This search looked among 8 crystals of space group Pmm2 that contain oxygen for one with a band gap of 4.65 eV, within 0.08 eV, calculating one candidate after another with PBE0 in VASP 6.6.1. The crystal structures had been relaxed with r2SCAN beforehand. Known values of the mean atomic mass for the candidates were as follows:

| candidate | mean atomic mass (u) |
|---|---|
| Sr2HfTiO6 | 49.76 |
| Sr2ZrTiO6 | 41.03 |
| Sr2HfPbO6 | 65.69 |
| Ba3HfTi2O9 | 55.35 |
| BaSrZrTiO6 | 46.00 |
| Ba2TiPbO6 | 62.57 |
| Ba2ZrTiO6 | 50.97 |
| Sr2TiSnO6 | 43.78 |

The candidates were ordered using earlier results for crystals of space group Pmm2 that contain oxygen: in those, a higher mean atomic mass mostly meant a smaller band gap.

The calculation for Sr2HfPbO6, taken first, gave 2.70 eV. Too low, so the search moved to a lower mean atomic mass, choosing Sr2HfTiO6 at 49.76 u. It gave 4.48 eV. From the last two results, a linear estimate placed the target near a mean atomic mass of 48.24 u. The candidate closest to this, BaSrZrTiO6 with 46.00 u, gave 4.64 eV. The crystal sought had been found, after three runs.